For a set of 11 films with (110) faces, the task is to find one with a maximum atomic spin moment of 2.7 μB, within 0.1 μB. Candidates are calculated one by one with LDA in FLEUR MaX-R8.1. Before these calculations, the structures were relaxed with a different method, PBEsol. The density of states near the Fermi level of each candidate is known from earlier calculations and is listed in the table below.

```
candidate     crystal structure                    film  DOS within 0.2 eV of the Fermi level (states/eV per atom)
FePt2Ru(110)                  –  8 Å, Ru at the surface                                                        1.6
Fe2Co5(110)                   –  9 Å, Fe at the surface                                                        1.2
MnZn(110)             CsCl type                   6.2 Å                                                        0.9
FePt(110)                P4/mmm                  11.4 Å                                                        0.9
MnAl2Fe(110)             P4/mmm                   8.1 Å                                                        1.0
NiPt(110)                     –  8 Å, Pt at the surface                                                        1.8
Ni2AuPt(110)                  –  8 Å, Au at the surface                                                        1.6
NiAu2(110)                    –  9 Å, Ni at the surface                                                        1.2
Mn2CdSi(110)             P4/mmm                   7.7 Å                                                        0.7
Ti2ZnAg(110)             P4/mmm                   8.0 Å                                                        1.5
MnCo(110)             CsCl type                   9.9 Å                                                        1.3
```

Among films with (110) faces, a higher density of states near the Fermi level has mostly come with a smaller maximum atomic spin moment in earlier results. The search used this to decide which candidate to try.

1. The first candidate is NiPt(110), and its maximum atomic spin moment comes out as 0.7 μB.
2. Too low, so a crystal with a lower density of states near the Fermi level is tried: Fe2Co5(110), at 1.2 states/eV per atom, which gives 2.8 μB.

This crystal meets the target within the tolerance, which ended the search after two runs.